Target: electron affinity of AlN (wurtzite) equal to 2.883 eV ± 0.020 eV, varying the thickness of a film with (11-20) faces. Method: PBEsol, run in Quantum ESPRESSO 7.5. Only the settings 4.7, 6.2, 7.8 and 9.4 Å can be computed.

At 4.7 Å the calculation yields 3.359 eV. With 6.2 Å, the next run gives 3.091 eV. This setting was chosen because the first run, made at the outermost available setting, gave a value above the target, which leaves settings on one side only. The change was in the correct direction but too small. Continuing to 7.8 Å gives 2.973 eV. The previous step did not go far enough, so the setting is moved on in the same direction, to 9.4 Å. This gives 2.890 eV. The deviation from 2.883 eV is within the tolerance. The search is complete after four runs.